Among 9 point defects in crystals that contain copper, the aim was a change in volume per atom of 1.900 % to within 0.200 %. Each candidate was calculated in turn with SOGGA in VASP 6.6.1.

Earlier calculations had given the distance to the site's neighbours for every candidate, as listed below.

```
candidate   crystal structure                      defect  mean distance to neighbours (Å)
In2CuAsSe2              I-4m2  Br-doped, cell of 30 atoms                            2.785
Cu                        fcc                    1.85% Be                            2.479
Cu2GeO4              I4_1/amd  Si-doped, cell of 28 atoms                            1.656
InCuSe2                 I-42d  Be-doped, cell of 32 atoms                            2.247
CuCSN                     R3m                      25% Co                            1.832
CaCuO2                 P4/mmm  Bi-doped, cell of 32 atoms                            2.485
Cu2ZnSnSe4                I-4   B-doped, cell of 32 atoms                            2.110
AlCuO2               P6_3/mmc                      25% Pb                            2.307
CuInS2                  I-42d                      10% Cd                            2.513
```

Among point defects in crystals that contain copper, earlier results had shown that the change in volume per atom was mostly larger where the distance to the site's neighbours was larger. We used this to pick candidates.

The search began with Be-doped InCuSe2, at -0.349 %. To bring the value up, we picked Cu with 1.85% Be, with a larger distance to the site's neighbours of 2.479 Å, and obtained -0.410 %. Against the rule, the result for Cu with 1.85% Be was further from the target. Factors other than the distance to the site's neighbours played a part, and the search went on. Since the result was too low, we chose CuInS2 with 10% Cd, with a larger distance to the site's neighbours of 2.513 Å. It gave 2.610 %. To bring the value down, we picked Bi-doped CaCuO2, with a smaller distance to the site's neighbours of 2.485 Å, and obtained 1.740 %. That matched the target of 1.900 %, so the search stopped after four runs.